The target is a Fermi velocity of 7.643 ×10⁵ m/s for LuBi (rock salt), within 0.006 ×10⁵ m/s, and the variable to adjust is the strain along [001] under uniaxial stress. Each run was a calculation with WC in GPAW 26.7.0. It should be said that runs could only be carried out at -1.5, -1, -0.5 and 0 %, and no intermediate settings were considered.

A first run was made at 0 %, and the result is 7.555 ×10⁵ m/s. The first run used the setting at one end of the available range, and the value it gave was too low. This meant that only the settings on one side of it were left to try, so the next run used −1 %, which gave 7.640 ×10⁵ m/s. The result is within the tolerance of the target, so the search finished after two runs.